**Matching a required density of states near the Fermi level within crystals of four elements**

The question is which of these 12 crystals of four elements has a density of states near the Fermi level of 0.407 states/eV per atom, within 0.010 states/eV per atom. The density of states near the Fermi level is calculated with PBEsol in Quantum ESPRESSO 7.5, one candidate at a time. These runs start from structures that had already been relaxed with rev-vdW-DF2. The table below gives the known mean atomic mass of each candidate.

| candidate | structure | mean atomic mass (u) |
|---|---|---|
| VMoP2I2 | P-6m2 | 77.1 |
| Ga2BSbN4 | P-6m2 | 41.0 |
| CdCu2PbO4 | P4mm | 63.8 |
| Ti2PtTe4Se2 | P3m1 | 106.6 |
| TaMoSeS3 | P3m1 | 75.3 |
| CdCuH2F2 | Cmmm | 36.0 |
| WSnTe3Se | P3m1 | 127.4 |
| GaGe2SbTe5 | P3m1 | 108.3 |
| Si4SnPbC4 | P3m1 | 48.6 |
| Cr2PtTe4Se2 | P3m1 | 107.5 |
| CdHgH2F2 | Cmmm | 58.8 |
| PtW2Te4Se2 | P3m1 | 136.8 |

Earlier results for crystals of four elements show that those with a higher mean atomic mass mostly have a higher density of states near the Fermi level. That guides the choice of the next candidate. The search begins with GaGe2SbTe5, which gives 0.301 states/eV per atom. Since the value falls short, a candidate with a higher mean atomic mass comes next. That is WSnTe3Se (127.4 u), which gives 0.380 states/eV per atom. A straight line through the last two results puts the target at a mean atomic mass of about 133.9 u. Of the remaining candidates, PtW2Te4Se2 comes closest with 136.8 u, and it gives 0.415 states/eV per atom. This is close enough to 0.407 states/eV per atom, and the search ends here after three runs.